## Determination of the shear strain between [0001] and [1-100] at which GeSnTeSe (R3m) attains a prescribed band gap

For GeSnTeSe (R3m), the shear strain between [0001] and [1-100] is sought at which the band gap amounts to 0.633 eV, with a tolerance of 0.004 eV. Calculations with HSE06@PBE in GPAW serve to find it. The structures used here had previously been relaxed with PBE. The settings open to calculation are restricted to 0, +1.12, +2.25 and +3.38 %.

A first calculation is made at +2.25 %, giving 0.576 eV. The value obtained is too low. To establish which way to go, a further run is carried out at +3.38 %, which yields 0.550 eV. A straight line drawn through the last two points meets the target at about -0.2 %. The next run is carried out at the nearest available setting, 0 %, with the result 0.634 eV. This value lies within the tolerance of the target, so the search is concluded after three runs.